Which of these 11 crystals of space group I-4m2 has a volume per atom of 10.55 Å³, within 0.50 Å³? The volume per atom is calculated with MACE-MPA-0 in MACE, one candidate at a time.

To guide the choice, the mean atomic mass is known for all candidates:

```
candidate,mean atomic mass (u)
YTaSiGeO8,41.5
InGeSbSe4,89.3
TiMoC,51.9
FePdB2,46.0
ZrNiRuSi2,61.4
ZrSi2GeO8,29.0
SmGa3Ag,93.5
YCoCuP2,54.7
ErNiCuSi2,69.1
LaFePtGe2,107.0
SiGe2,57.8
```

Among crystals of space group I-4m2, a higher mean atomic mass has mostly gone with a larger volume per atom in earlier results. That is a useful guide for picking the next candidate.

The search starts with YCoCuP2, which gives 14.45 Å³. Too high. Moving to a lower mean atomic mass, the next choice is YTaSiGeO8 (41.5 u), which yields 11.91 Å³. A straight line through the last two results puts the target at a mean atomic mass of about 34.4 u. Of the candidates left, ZrSi2GeO8 comes nearest, at 29.0 u, and gives 10.47 Å³. The result falls within the tolerance, so this crystal is the answer and no more candidates need checking.